## Worked example: tuning the density of ZnCu2GeTe4 (I-4) through the biaxial strain in the (001) plane

The task in this exercise is to find the biaxial strain in the (001) plane that brings the density of ZnCu2GeTe4 (I-4) to 5.71 g/cm³, to within 0.01 g/cm³, using MACE-MPA-0 as implemented in MACE 0.3.16. Calculations are available only at the following settings: -1.6, -0.8, 0, +0.8 and +1.6 %.

We begin at +1.6 % and obtain 5.61 g/cm³.

Recall that stretching a crystal usually lowers its density. The value so far being too low, the next run takes 0 %, and the result is 5.68 g/cm³.

Next, a straight line through the two latest points suggests about -0.69 %. The nearest available choice, -0.8 %, yields 5.71 g/cm³.

Since this result is within the tolerance of the target, no further run is needed.